### Finding the biaxial strain in the (001) plane at which CsKY2Cd2N4 (I-42m) reaches a chosen density

Here I looked for the biaxial strain in the (001) plane that gives CsKY2Cd2N4 (I-42m) a density of 4.414 g/cm³, allowing a deviation of 0.010 g/cm³. All runs used PET-MAD-S 1.6 in UPET. Keep in mind that we can only run the calculations at -1.6, -0.8, 0, +0.8 and +1.6 %, so the answer has to be one of those settings.

A first run at 0 % gives 4.380 g/cm³. The current result is too low, and stretching a crystal usually lowers its density. Putting those two together, the next setting to try was -0.8 %. It gave 4.438 g/cm³. No setting hits the target. The results for -0.8 % and 0 %, which are neighbours in the range, bracket 4.414 g/cm³, but neither is within the tolerance. The closer of the two is -0.8 %, at 4.438 g/cm³. A straight line between them reaches 4.414 g/cm³ at about -0.47 %.